The aim is to find the thickness of a film with (100) faces at which the ionisation energy of InHO2 (Pmn2_1) reaches 6.676 eV, within 0.010 eV. This is determined by a series of PBE+D3 calculations in CP2K. The crystal structures used in these calculations had previously been relaxed with PBE. Calculations are available only at the following settings: 6.7, 10, 13.3 and 16.7 Å.

Starting at 10 Å, one obtains 6.487 eV. The value is too low. Since one run alone does not indicate the direction, a further calculation is performed at 6.7 Å. It yields 6.680 eV. This value satisfies the tolerance, and the search therefore ends.